Target: work function of TaS2 (single layer) equal to 5.87 eV (tolerance 0.01 eV). Varied: biaxial strain in its plane. Method: PBE, Quantum ESPRESSO 7.5. Calculations are available only at -2, -1, 0, +1 and +2 %.

Starting value: 5.93 eV at 0 %. This is too high. A single run does not show which direction lowers the value, so a second run is made at -1 %. It gives 5.90 eV.

From the last two points, a straight line predicts the target at about -2.0 %. Running at -2 %, the nearest available value, gives 5.87 eV. That lies within the tolerance, so no further runs are made.

The following table lists every run described above, in order of execution.

```
strain (%)  work function (eV)
0                         5.93
-1                        5.90
-2                        5.87
```